Goal: a band gap of 2.809 eV for AlGaO3 (R3m), within 0.030 eV, by varying the biaxial strain in the (0001) plane. All runs use PBEsol in VASP. Calculations can be run at -2, -1, 0, +1 and +2 % and at no other settings.

At +2 %, the first calculation gives 2.391 eV. The value from the first run, made at an end of the range, is too low. The settings left all lie on one side. The next run uses 0 % and yields 2.656 eV. Drawing a straight line through the last two runs puts the target at about -1.2 %. The run at -1 %, nearest to it, gives 2.791 eV. The target is met at -1 %, with 2.791 eV.